The task is to find the strain along a shortest lattice vector under uniaxial stress at which InSe (single layer) has an electron affinity of 3.842 eV, within 0.006 eV, using PBE0@PBE calculations in GPAW. These values rest on structures that had already been relaxed with a different method, r2SCAN. Not every setting is open to calculation. Runs can be carried out at -0.8, 0, +0.8 and +1.6 % only.

To begin with, a calculation at 0 % yields 3.879 eV. That is too high, and one run does not show which way to go, so a second run is made at +1.6 %. It gives 3.961 eV. The last two points, joined by a straight line, suggest about -0.72 %. Taking the nearest setting, -0.8 %, the result is 3.840 eV. Close enough: the search is complete.